At which share of As replaced by Sb does the density of Be2SiSnAs4 (I-4) reach 4.68 g/cm³, within 0.02 g/cm³? We answer this with r2SCAN calculations in VASP 6.6.1. We pick the answer from 0, 25, 50, 75 and 100 %, because those are the only settings we can run.

Starting at 25 %, we obtain 4.83 g/cm³. The value is too high. With only one run we cannot tell the direction, so a second run at 75 % follows and gives 5.04 g/cm³. That step takes us away from the target, so we go the other way, to 0 %, and obtain 4.68 g/cm³. The result falls within the tolerance, and we stop after three runs.